This search asks which of 14 crystals of four elements reaches a formation energy of -1.48 eV/atom, with a tolerance of 0.10 eV/atom. The calculations use PBE in VASP and treat the candidates one by one. Before we start, it helps to look at what earlier calculations tell us. The following table gives the mean nearest-neighbour distance for each candidate.

| candidate | mean nearest-neighbour distance (Å) |
|---|---|
| GaIn7As4P4 (Pmm2) | 2.559 |
| Hf2Ti2MoN5 (Imm2) | 2.171 |
| Ga2In2Sb3As (Cm) | 2.650 |
| ScTiFe2O6 (R3) | 1.972 |
| ZrSiGeO6 (P2) | 1.708 |
| ZnSn5Se5S (Pm) | 2.657 |
| GaCuAsF (I2_12_12_1) | 2.150 |
| Sr2SiCO6 (R32) | 1.656 |
| Sc2CuSiN4 (P-6m2) | 1.959 |
| Fe2CoNi8Pd (P4/mmm) | 2.492 |
| Li2NbCo3O8 (R-3m) | 1.931 |
| CsLiTa2O6 (Amm2) | 2.016 |
| Zr2HfWSi4 (Pm) | 2.562 |
| ZnCd4HgS6 (Cm) | 2.499 |

For crystals of four elements, earlier results suggest that a larger mean nearest-neighbour distance usually goes together with a higher formation energy. This gives us a useful hint about which candidate to try next.

1. For CsLiTa2O6, the first candidate, the result is -2.52 eV/atom.
2. That falls short of the target, so we move to a larger mean nearest-neighbour distance and calculate ZnCd4HgS6 (2.499 Å). The result is -0.57 eV/atom.
3. A linear estimate from the last two results gives a mean nearest-neighbour distance of about 2.274 Å. The closest remaining candidate is Hf2Ti2MoN5, at 2.171 Å. The result is -1.42 eV/atom.

So this is the crystal we were looking for, with a result close enough to -1.48 eV/atom. The search took three runs.